**Mg3ZnO4 (Cmmm): minimum optical phonon frequency against strain along [010] under uniaxial stress**

Which strain along [010] under uniaxial stress gives Mg3ZnO4 (Cmmm) a minimum optical phonon frequency of 142.36 cm⁻¹, within 0.60 cm⁻¹? This is found by calculation, with PET-OMat-S in UPET 0.3.1. The choice is restricted to -2.4, -1.6, -0.8 and 0 %.

A first run is made at 0 %. It gives 146.50 cm⁻¹. -0.8 % comes next and gives 142.71 cm⁻¹. The opening run, made at the end of the range, came out too high, which left only one direction to search. This is close enough, and the search ends.